The aim of this search is to find the biaxial strain in the (110) plane at which the minimum direct gap of SiGeO4 (I-4) reaches 4.514 eV, within 0.008 eV. The question is answered with revPBE calculations in SIESTA 5.4.2. Structural relaxation had been carried out with PBE before the properties were calculated. Runs can be carried out only at -1.5, -0.75, 0, +0.75 and +1.5 %, so the answer has to be found among these settings.

The search begins at 0 %, where the result is 4.621 eV. This is too high, and a single run does not show which way the setting should move, so a second run is made at -0.75 %. It gives 4.656 eV.

A straight line through the last two results reaches the target at about +2.29 %. The nearest available setting is +1.5 %, which gives 4.518 eV. The value now agrees with the target of 4.514 eV within the tolerance, and the search is complete after three runs.